Using PBEsol in Quantum ESPRESSO, we vary the share of I replaced by Br for RbI (rock salt) until its transverse speed of sound comes to 1.249 km/s, within 0.010 km/s. Runs are possible only at the following settings: 0, 25, 50, 75 and 100 %.

Starting at 100 %, we get 1.424 km/s. Starting from an extreme setting gave a value that is too high. That leaves settings on one side only, and the next run, with 75 %, gives 1.359 km/s.

A straight line through the last two runs reaches the target at about 33 %. The nearest available setting is 25 %, which gives 1.253 km/s. This meets the target of 1.249 km/s within the tolerance, so no further runs are needed. In total the search took three runs.

The table below lists every run described above, in the order in which it was made.

```
share replaced (%)  transverse speed of sound (km/s)
100                                            1.424
75                                             1.359
25                                             1.253
```